Search over biaxial strain in the (001) plane for a wanted mean nearest-neighbour distance of C (diamond)

At which biaxial strain in the (001) plane does the mean nearest-neighbour distance of C (diamond) reach 1.543 Å within 0.001 Å? Determined by calculations with PET-OMat-S in UPET. Runs are possible only at -1.5, -1, -0.5 and 0 %.

At 0 %: 1.548 Å. Current value: too high. Because stretching a crystal usually moves its atoms apart, the search moves to -0.5 % and obtains 1.543 Å. The search is complete after two runs, as this result lies within tolerance.